For SiC (zinc blende), the thickness of a hydrogen-capped film with (110) faces required to bring the minimum direct gap to 1.736 eV, within 0.060 eV, was established by a series of PBE calculations with GPAW 26.7.0. The search is limited to the values 4.6, 7.7, 10.8 and 13.9 Å, at which calculations can be performed.

A value of 2.184 eV resulted from the initial run at 7.7 Å. A second run at 4.6 Å was made to determine the direction, since the first value was too high. It yielded 2.856 eV. The direction of the last step was incorrect, and the next run was therefore performed at 10.8 Å. A value of 1.900 eV was found. The result moved toward the target without reaching it. A run at 13.9 Å, further in the same direction, gave 1.748 eV. With this value, the target is reproduced within the tolerance, and the search was terminated.